Calculations with PET-OMAD-S, run in UPET 0.3.1, were used to find the share of Si replaced by Ti that brings the lattice parameter a of HfSiC2 (P3m1) to 3.687 Å, allowing a deviation of 0.020 Å. For this question the available runs cover 0, 33.3, 66.7 and 100 % only.

At 0 %, the starting point, the calculation yields 3.340 Å.

The opening run sat at the end of the available range and fell short of the target. Only one direction is left to try, so 66.7 % follows, with a result of 3.675 Å. At 66.7 % the calculation gives 3.675 Å, which is close enough to 3.687 Å. In all, two runs were needed.